Among 10 sheets that contain oxygen, we look for one with an ionisation energy of 5.3 eV, to within 0.1 eV. Candidates are calculated one after another with r2SCAN in the unnamed code. From earlier calculations, the candidates have the following mean nearest-neighbour distances:

| candidate | mean nearest-neighbour distance (Å) |
|---|---|
| Y2Se2O | 2.51 |
| Bi2Se2O | 2.58 |
| CoNiO4 | 1.86 |
| CrIO | 2.22 |
| MgSn2O3 | 2.10 |
| La2Se2O | 2.65 |
| CrClO | 2.09 |
| InClO | 2.27 |
| CrBrO | 2.14 |
| PbSO3 | 1.69 |

Among sheets that contain oxygen, a larger mean nearest-neighbour distance mostly goes with a lower ionisation energy, as earlier results show. The search uses this to pick candidates.

For the first candidate, CrClO, the result is 6.5 eV.

The result is too high. With a larger mean nearest-neighbour distance of 2.27 Å, InClO is next and gives 8.1 eV.

Against the rule of thumb, InClO moved the value away from the target. The mean nearest-neighbour distance alone does not decide the outcome. Since the result is too high, a larger mean nearest-neighbour distance is required. The candidate La2Se2O (2.65 Å) gives 4.9 eV.

A straight line through the last two results puts the target at a mean nearest-neighbour distance of about 2.60 Å. Of the remaining candidates, Bi2Se2O comes nearest, at 2.58 Å, and gives 5.3 eV.

Its value matches the target of 5.3 eV within the tolerance, so this is the crystal we were looking for.